### A search among crystals of three elements for a given bulk modulus

Which of 15 crystals of three elements reaches a bulk modulus of 46.38 GPa within 8.00 GPa? We answer this by calculating each candidate in turn with PET-OMat-S in UPET 0.3.1. Earlier calculations give the volume per atom of each candidate, as the table lists.

| candidate | structure | volume per atom (Å³) |
|---|---|---|
| Zr2Ti3N5 | C2/m | 10.7 |
| Pd3PtGe4 | Pm | 16.7 |
| TaNb3P4 | Pmm2 | 16.1 |
| Ti6ZnNi | Pm-3 | 15.6 |
| Ga3InP4 | P3m1 | 22.2 |
| TiMoN | I4_1md | 12.4 |
| WMoC | I4_1md | 12.6 |
| Ni5PdSn2 | Pmm2 | 13.6 |
| Sm2TeS2 | P-3m1 | 28.2 |
| TiMoN | C2 | 12.3 |
| Y2CdSe4 | spinel | 29.4 |
| Co2Cu4Ag | C2/m | 12.5 |
| NiCu5Sn2 | Pm | 14.1 |
| TaNbO4 | Cmmm | 12.2 |
| V3Cr3Ga2 | Pmm2 | 12.9 |

The search draws on earlier results for crystals of three elements, in which the bulk modulus is mostly lower where the volume per atom is larger. TiMoN (C2) comes first and gives 195.56 GPa. Too high. The next candidate, Ga3InP4, has a larger volume per atom (22.2 Å³) and yields 69.16 GPa. Since the value lies above the target, we choose a larger volume per atom and calculate Sm2TeS2 (28.2 Å³), which gives 58.49 GPa. The result exceeds the target. We therefore pick Y2CdSe4, whose volume per atom is larger at 29.4 Å³, and obtain 51.33 GPa. The search therefore ends with this crystal after four runs.